The aim was to find the biaxial strain in the (100) plane at which the in-plane stress of Ti3VO8 (Cmmm) reached 10.6 GPa, within 1.0 GPa. Calculations with MACE-MPA-0 in MACE 0.3.16 were used. Runs were possible only at -2.4, -1.2, +1.2 and +2.4 %.

The first run, at +1.2 %, gave 5.9 GPa.

It is known that more stretching needs more tensile stress. Because the current value was too low, +2.4 % was chosen next. It gave 11.2 GPa.

That met the target of 10.6 GPa within the tolerance, which closed the search.